This search goes through 15 crystals that contain tin to find an effective hole mass of 1.1 mₑ within 0.1 mₑ. The calculations use rev-vdW-DF2 in VASP 6.6.1, one candidate at a time.

The band gap of each candidate is known from earlier calculations. The values are listed below.

| candidate | structure | band gap (eV) |
|---|---|---|
| Zn4SnTeSe4 | R3m | 0.498 |
| SnSe2 | CdI2 type | 0.302 |
| SnO | Pmn2_1 | 1.435 |
| Ge4Sn4Te2Se5S | Pm | 0.556 |
| HfSnS4 | P-3m1 | 0.913 |
| HfSn2SeS5 | Cm | 0.438 |
| GeSnPCl | Pmn2_1 | 0.922 |
| Ge3SnCl8 | P-6m2 | 1.978 |
| GeSnO2 | Aem2 | 1.521 |
| Sn2Se3S | Pc | 0.469 |
| GeSnS4 | P-3m1 | 0.546 |
| Sn3Se4S2 | C2/m | 0.506 |
| HfSn4Se10 | P-3m1 | 0.351 |
| ZnGe2SnO4 | Cm | 1.199 |
| ZrSnS4 | P-3m1 | 0.792 |

Earlier results for crystals that contain tin show that those with a larger band gap mostly have a larger effective hole mass. This guides the choice among the candidates.

Candidate 1 is GeSnPCl. Its effective hole mass is 0.5 mₑ.

The result is below the target. A larger band gap is chosen next: GeSnO2, with 1.521 eV, which gives 1.1 mₑ.

The crystal therefore meets the target. No further candidates were examined.